This experiment searches 10 crystals of space group P4mm for a net spin moment per atom of 1.758 μB, allowing 0.030 μB either way. Each candidate is calculated separately with PBEsol, using GPAW. The following values of density of states near the Fermi level come from earlier calculations on the candidates.

| candidate | DOS within 0.2 eV of the Fermi level (states/eV per atom) |
|---|---|
| Mn3In2Ru3C2 | 0.644 |
| Mn2Ag2SbAs | 0.372 |
| Cr2Cu2AsP | 0.485 |
| CoNiBi2O6 | 0.478 |
| GaCoCu2 | 0.529 |
| CoNiAs2O6 | 0.422 |
| MnFe6CoPt2 | 0.952 |
| CoNiSb2O6 | 0.481 |
| Ti2Ta2Co5Ni | 1.086 |
| FeNiHgPb | 0.830 |

A guide for the search comes from earlier results for crystals of space group P4mm. Within this group, a higher density of states near the Fermi level mostly goes with a larger net spin moment per atom.

We start with CoNiBi2O6. Its net spin moment per atom comes out as 0.142 μB. Since the value is too low, the next crystal should have a higher density of states near the Fermi level. The choice is MnFe6CoPt2, at 0.952 states/eV per atom, and it yields 1.766 μB. This crystal is the one that was looked for, so the search ends here.